The aim here is to find the biaxial strain in the (0001) plane at which the density of states near the Fermi level of CoNi3 (R-3m) reaches 1.107 states/eV per atom within 0.009 states/eV per atom, using r2SCAN calculations in VASP. The crystal structures used here had been relaxed beforehand with PBEsol. Runs are available at -1.5, 0, +1.5 and +3 % and at no other settings, which means the setting in question can only be one of these.

The first run, at 0 %, gives 1.052 states/eV per atom. As the result is too low and the direction of change is not yet known, the next run is placed at −1.5 %, which yields 0.998 states/eV per atom.

From a straight line through the last two runs, the target should be reached at about +1.5 %. The next run is therefore made at +1.5 %, the nearest setting available, and gives 1.112 states/eV per atom. This satisfies the tolerance, and the search is complete.